**Screening crystals of two elements by density**

We ask which of 12 crystals of two elements has a density of 12.8 g/cm³, within 0.2 g/cm³. We compute the density for one candidate at a time with EAM in LAMMPS. For guidance, the known mean atomic mass of each candidate appears below.

```
candidate	structure	mean atomic mass (u)
Fe3Ni2	P4/mmm	57.0
AlCu3	Cu3Au type	54.4
CoNi3	I4/mmm	58.8
MgAg3	P6_3/mmc	87.0
TiAu	P-3m1	122.4
TaMo2	P-3m1	124.3
Co3Ag2	R-3m	78.5
Mg2Pb	CdI2 type	85.3
Ag3Pd	P-6m2	107.5
Zr2Cu	I4/mmm	82.0
NiW3	Fm-3m	152.6
CoAg	P4/mmm	83.4
```

Previous results on crystals of two elements indicate that the density is mostly higher where the mean atomic mass is higher. The search relies on this trend.

We start with CoNi3, which gives 8.9 g/cm³. The value lies below the target, so we move to a higher mean atomic mass. Ag3Pd has 107.5 u and gives 10.8 g/cm³. The result undershoots. A higher mean atomic mass should help, so we take TaMo2 (124.3 u). It returns 12.7 g/cm³. This lies within the tolerance, so this crystal is the one looked for.